Selection among crystals that contain cobalt by mean nearest-neighbour distance

Which of the 10 crystals that contain cobalt has a mean nearest-neighbour distance of 2.490 Å, to within 0.020 Å? Calculations with r2SCAN+rVV10 in VASP answer this, taking one candidate at a time.

The following table gives the known mean atomic mass of all candidates.

| candidate | structure | mean atomic mass (u) |
|---|---|---|
| CoSbS3 | C2/m | 55 |
| NbCoSi | half-Heusler | 60 |
| Co2Pd | I4/mmm | 75 |
| KIn9Co2 | P6/mmm | 99 |
| ZrCo2 | cubic Laves | 70 |
| LiCo2Ge | Heusler | 49 |
| CoPS3 | C2/m | 37 |
| FeCoPCl | Pmm2 | 45 |
| FeCoPBr | Pmm2 | 56 |
| CoRuSi | Pm | 63 |

In earlier results for crystals that contain cobalt, the mean nearest-neighbour distance mostly rises with the mean atomic mass: a higher mean atomic mass goes with a larger mean nearest-neighbour distance. The candidates are chosen accordingly.

Calculation begins with FeCoPBr, which gives 2.188 Å. Since the value lies below the target, Co2Pd is chosen for its higher mean atomic mass of 75 u. It yields 2.498 Å. With this result the crystal matches the target of 2.490 Å within the tolerance, and the search stops.